### Biaxial strain in the (001) plane and the density of KTaO3 (cubic perovskite)

Using UPET with PET-OMAD-S+D3(BJ), runs for KTaO3 (cubic perovskite) at different values of biaxial strain in the (001) plane are made until the density comes within 0.03 g/cm³ of 7.31 g/cm³. Only -2, -1, 0, +1 and +2 % are available as settings for the runs.

Run 1, at 0 %, comes out at 7.14 g/cm³.

Current result is too low, and stretching a crystal usually lowers its density. That points to -1 %, which comes out at 7.26 g/cm³.

Right direction, too short a step. Moving on to -2 % gives 7.39 g/cm³.

No setting meets the tolerance. -2 % and -1 % are neighbours and bracket 7.31 g/cm³, yet both miss. The nearer one is -1 %, with 7.26 g/cm³. Linear interpolation puts the target at roughly -1.4 %.

All runs described above are listed below in the order they were made.

| strain (%) | density (g/cm³) |
|---|---|
| 0 | 7.14 |
| -1 | 7.26 |
| -2 | 7.39 |